### Picking a crystal from crystals of three elements by its volume per atom

Using PET-OMAD-S in UPET 0.3.1, we calculate the volume per atom of 16 crystals of three elements one by one until a value of 12.138 Å³, within 0.800 Å³, turns up.

The mean atomic masses of all candidates are available beforehand and listed here:

| candidate | structure | mean atomic mass (u) |
|---|---|---|
| SrW2O6 | P-31m | 61.3 |
| TiMoC2 | P3m1 | 42.0 |
| Si2CN4 | Aea2 | 17.7 |
| Nb2AlC | P6_3/mmc | 56.2 |
| Rb3KI4 | Pm-3m | 100.4 |
| HfW3Si8 | Cmmm | 79.6 |
| AgPd2Sn | F-43m | 109.9 |
| Ga4As3P | R3m | 66.8 |
| Ge5SnPb4 | I-4 | 131.1 |
| ZrNiGe2 | Pmn2_1 | 73.8 |
| Si4GeC5 | P3m1 | 24.5 |
| In2AuSb2 | P-1 | 134.0 |
| MgCd4Ag5 | P4/mmm | 101.3 |
| Hf2N2O | Cm | 80.2 |
| In2BP3 | P3m1 | 55.6 |
| VAg3O4 | C2/c | 54.8 |

For crystals of three elements, earlier results show that the volume per atom is mostly larger where the mean atomic mass is higher. We let this guide the search.

For In2AuSb2, the first crystal calculated, the volume per atom is 24.610 Å³. The last value is too high. A lower mean atomic mass points to Hf2N2O, at 80.2 u, which gives 11.657 Å³. This is the crystal we were looking for, so the search ends here.